I went looking among 9 crystals that contain tin for one with a maximum atomic spin moment of 1.179 μB (tolerance 0.020 μB), running VASP with LDA on one candidate after another. The structures themselves come from an earlier relaxation with PBE+D3(BJ).

I already had the density of states near the Fermi level of every candidate from previous calculations, listed below.

| candidate | structure | DOS within 0.2 eV of the Fermi level (states/eV per atom) |
|---|---|---|
| VSnSe4 | P3m1 | 0.444 |
| HfVSnTe6 | P3m1 | 0.623 |
| VSnTe4 | P-3m1 | 0.762 |
| VSnTe4 | P3m1 | 0.787 |
| VSn2S6 | C2/m | 0.458 |
| VSnSe2S2 | P3m1 | 0.410 |
| VSnSe3S | P3m1 | 0.391 |
| VSnSe4 | P-3m1 | 0.465 |
| VSn2S6 | P-3m1 | 0.296 |

Among crystals that contain tin, a higher density of states near the Fermi level has mostly gone with a larger maximum atomic spin moment in earlier results. I let that steer which candidate to try.

1. For VSnSe2S2, my first calculation, I got 1.080 μB.
2. As the last result was too low, the search moved to a higher density of states near the Fermi level and took VSnSe4 (P-3m1) (0.465 states/eV per atom), giving 1.179 μB.

So this one fits, and I did not need to look further.